Ga7SbAs2P4 (R3m): mean nearest-neighbour distance against strain along [0001] under uniaxial stress

At which strain along [0001] under uniaxial stress does the mean nearest-neighbour distance of Ga7SbAs2P4 (R3m) come to 2.4123 Å? The answer is found by calculations with PBE in VASP. A deviation of up to 0.0010 Å is accepted. Only the settings -1.5, -0.75, 0, +0.75 and +1.5 % are available for runs.

A first calculation is made at 0 %. It returns 2.4218 Å. The current value is too high. It is known that stretching a crystal usually moves its atoms apart. The search therefore moves to -0.75 %, which gives 2.4156 Å. A straight line through the last two runs reaches the target at about -1.15 %. The nearest available setting is -1.5 %. The run at -1.5 % gives 2.4093 Å. The target of 2.4123 Å lies between the results for -1.5 % and -0.75 %. These two settings are neighbours in the available range. Neither result is within the tolerance. The closest is -1.5 %, with 2.4093 Å. A straight line between the two results reaches the target at about -1.14 %.